Which biaxial strain in the (100) plane brings SnO2 (rutile) to the desired band gap

I looked for the biaxial strain in the (100) plane at which SnO2 (rutile) has a band gap of 0.77 eV, allowing 0.01 eV either way, using PBEsol in Quantum ESPRESSO. The calculations can only be carried out at -0.75, 0, +0.75 and +1.5 %, so the answer is limited to these settings.

A first run at 0 % gave a value of 0.92 eV. This value is too high. As one run does not show which way to go, I tried +0.75 % next, which gave 0.84 eV.

Drawing a straight line through the last two results, one arrives at about +1.41 %. The closest setting available is +1.5 %, and it gave 0.77 eV. With this result the target is met within the tolerance, after three runs.

Below is a table of all the runs mentioned, kept in their original order.

```
strain (%)	band gap (eV)
0	0.92
0.75	0.84
1.5	0.77
```